This part looks for the pressure that gives Kr (fcc) an onset of strong absorption of 10.13 eV, within 0.05 eV. All runs use HSE06+D3 in VASP. Calculations are only available at the following settings: 0, 2, 4, 6 and 8 GPa.

The first run, at 0 GPa, gives 9.21 eV. A first run at the outermost setting gave a value that was too low. The only way to go from there is toward the other end, so we tried 4 GPa next and got 9.76 eV.

Drawing a straight line through the last two results puts the target at about 6.7 GPa. We run at 6 GPa, the closest setting available, and get 9.97 eV. Following a straight line through the last two runs, the target falls at about 7.5 GPa. So the next run is at 8 GPa, the nearest available setting, giving 10.15 eV. That falls within the tolerance, which finishes the search after four runs.

The table below lists every run from this section in the order it was carried out.

| pressure (GPa) | onset of absorption above 10 per μm (eV) |
|---|---|
| 0 | 9.21 |
| 4 | 9.76 |
| 6 | 9.97 |
| 8 | 10.15 |